At what thickness of a film with (11-20) faces does the band gap of Zn2CdSe2S (P3m1) come to 1.916 eV, within a tolerance of 0.040 eV? This is settled by calculations at the PBEsol+D3 level in SIESTA. The calculations start from structures that had been relaxed with PBEsol. Calculations are, however, available only at 4, 6, 8.1 and 10.1 Å, so the answer must be drawn from these settings alone.

At 8.1 Å, the calculation yields 2.079 eV. As the value is above the target and the direction is not yet known, a second point is taken at 6 Å, giving 2.152 eV. The last step went the wrong way, so the next run is at 10.1 Å, on the other side. It gives 1.942 eV. As this is within the tolerance of the target, the search is complete, having required three runs in all.